Using VASP 6.6.1 and SCAN, the minimum direct gap of 9 crystals that contain aluminium is calculated candidate by candidate until one reaches 1.7 eV within 0.1 eV. Structural relaxation was not part of these runs: it had been done before with PBEsol. For every candidate, the mean atomic mass is known in advance:

```
candidate          mean atomic mass (u)
AlGa2AsP2 (P3m1)                   50.5
KZr2AlO6 (P4/mmm)                  34.5
GaAl3N4 (R-3m)                     25.8
AlGa6As4P3 (R3m)                   59.9
YAlN2 (R-3m)                       36.0
Al5In2Sb5P2 (Cm)                   73.9
AlGa3Sb4 (R3m)                     90.4
ScAlGa2O6 (Cm)                     30.7
Al3InN4 (Pm-3m)                    31.5
```

Since earlier results for crystals that contain aluminium show that a higher mean atomic mass mostly comes with a smaller minimum direct gap, the mean atomic mass serves as a guide. To start, we take Al3InN4, which gives 4.0 eV. Too high, then. Next is AlGa6As4P3, whose mean atomic mass of 59.9 u is higher, and it yields 1.2 eV. Next, a linear estimate gives a mean atomic mass of about 54.8 u, and AlGa2AsP2, with 50.5 u, is the closest candidate left. It gives 1.7 eV. Here we have found the crystal in question, and no further run is needed.